At which biaxial strain in the (0001) plane the maximum zone-centre phonon frequency without LO shift of WMoTe3S (P3m1) reaches 385 cm⁻¹, within 1 cm⁻¹, is determined below by a series of rev-vdW-DF2 calculations in VASP. The available runs are restricted to the settings -2, -1, 0 and +1 %.

At 0 %, the first run yields 390 cm⁻¹. As the value is too high and its dependence on the setting is not yet known, the next run is placed at +1 %. It gives 385 cm⁻¹. This meets the target within the tolerance, and the search is concluded.